Candidates among crystals that contain antimony for a set mean nearest-neighbour distance

We want a crystal among 11 crystals that contain antimony whose mean nearest-neighbour distance is 2.68 Å to within 0.03 Å. Each candidate is calculated separately with rVV10 in the unnamed plane-wave code. The table lists the known mean atomic mass of every candidate.

```
candidate          mean atomic mass (u)
Mn2SbPSe6 (R3)                       74
BiSbS3 (C2/m)                        85
AlGaSbP (R3m)                        62
AlB3Sb4 (C2/m)                       68
NiSbS3 (C2/m)                        55
GeSnSb4Te8 (R-3m)                   121
Ge2BiSbSe5 (R3m)                     97
GaInSbP (Cm)                         84
In4Sb2Te8S (C2/m)                   117
NbSbS4 (P-6m2)                       57
B2SbN (P-6m2)                        39
```

Earlier calculations on crystals that contain antimony show mean atomic masses and mean nearest-neighbour distances rising mostly together: a higher mean atomic mass tends to come with a larger mean nearest-neighbour distance. The search relies on this. The search starts with In4Sb2Te8S, which yields 2.93 Å. The last result is above the target, so Ge2BiSbSe5 follows, whose mean atomic mass of 97 u is lower. It yields 2.80 Å. The result lies above the target. A crystal with a lower mean atomic mass comes next, BiSbS3 (85 u), and gives 2.60 Å. The search ends without a match. Based on the results so far and the rule guiding the search, the wanted crystal should have a mean atomic mass between 85 u and 97 u, but none of the untried candidates falls in that range. The closest result was that of BiSbS3, at 2.60 Å.